# Target mean nearest-neighbour distance for NbReMo2S8 (Imm2) and the biaxial strain in the (010) plane that yields it

Target: a mean nearest-neighbour distance of 2.404 Å for NbReMo2S8 (Imm2), within 0.001 Å. The biaxial strain in the (010) plane is varied. Runs use PET-MAD-S 1.6+D3(BJ) in UPET. Runs are available only at -1.5, -0.75, 0, +0.75 and +1.5 %.

First run: −0.75 %, giving 2.398 Å. So far the value is too low. The search moves to +0.75 % because stretching a crystal usually moves its atoms apart. Result: 2.408 Å. A linear estimate from the last two runs puts the target at about +0.15 %. The next run is at 0 %, the nearest setting. Result: 2.404 Å. This meets the target of 2.404 Å. No further runs.

Runs, in the order made:

| strain (%) | mean nearest-neighbour distance (Å) |
|---|---|
| −0.75 | 2.398 |
| 0.75 | 2.408 |
| 0 | 2.404 |